**Minimum direct gap as a selection criterion for crystals of space group R3m**

The aim is to identify which of 10 crystals of space group R3m has a minimum direct gap of 3.840 eV, within 0.080 eV. The minimum direct gap is calculated for one candidate at a time, using LDA in Quantum ESPRESSO 7.5. The geometries were taken from an earlier relaxation carried out with PBEsol. The table below gives the known mean atomic mass of every candidate.

```
candidate,mean atomic mass (u)
Al4SbAs2P,51.3
HfSi2N4,41.5
AlBN2,16.5
CaAlInO4,35.1
Y2Ni2SiTe,75.1
ZnSiN2,30.4
Si4SnC5,29.1
HfTiPb2O6,73.7
GaAlAs2,61.6
MgZnTeSe,74.1
```

The selection of candidates is guided by earlier results for crystals of space group R3m, in which a higher mean atomic mass mostly goes with a smaller minimum direct gap. For Al4SbAs2P, the first crystal considered, the calculation gives 0.665 eV. As the result is too low, a candidate with a lower mean atomic mass is taken next. For AlBN2 (16.5 u), the calculation gives 3.872 eV. With this result the search is complete after two runs. The crystal matches 3.840 eV within the tolerance.